For AlIn2P3 (P3m1), we look for the biaxial strain in the (11-20) plane at which the volume per atom equals 25.1 Å³ within a tolerance of 0.1 Å³. The answer is found by running PET-OMat-S calculations in UPET 0.3.1 at several settings. Runs can be carried out at -1, 0, +1 and +2 % and at no other settings.

Starting at 0 %, the value obtained is 24.5 Å³. The value so far was too low, and since stretching a crystal usually gives it more volume, the search moved to +1 %, which gave 24.8 Å³.

A straight line through the last two runs reaches the target at about +2.0 %. The nearest available setting is +2 %, and the run there gives 25.1 Å³. With this the search was complete, since the result is within the tolerance.